Which crystal has an effective electron mass of 0.357 mₑ, within 0.030 mₑ? There are 9 crystals of three elements to choose from. We calculate the effective electron mass for one at a time, with r2SCAN in the unnamed plane-wave code. The atomic positions and cells had already been relaxed with LDA. The table lists the minimum direct gap for each candidate. These values come from earlier calculations.

| candidate | structure | minimum direct gap (eV) |
|---|---|---|
| NbSbO4 | Cmmm | 0.472 |
| Zr3HfS8 | P-4m2 | 1.121 |
| ZrHfO4 | P-4m2 | 4.999 |
| Si3Ge3N8 | Imm2 | 2.796 |
| Hf5GeN8 | I-4 | 2.009 |
| GeSn5N8 | I-4 | 0.891 |
| Zr3HfO8 | P-4m2 | 4.758 |
| NbAsO4 | Cmmm | 0.587 |
| Zr3HfSe8 | P-4m2 | 0.678 |

What do earlier results tell us? For crystals of three elements, the effective electron mass is mostly larger when the minimum direct gap is larger. We pick candidates with this in mind. For NbSbO4, the first candidate, we get 0.250 mₑ. Too low. We move to a larger minimum direct gap and choose GeSn5N8 (0.891 eV). This gives 0.118 mₑ. The value for GeSn5N8 went away from the target. The minimum direct gap is clearly not the only factor. The search continues. We are too low. A crystal with a larger minimum direct gap should help. Si3Ge3N8 has 2.796 eV and gives 0.359 mₑ. This crystal is the one we were looking for.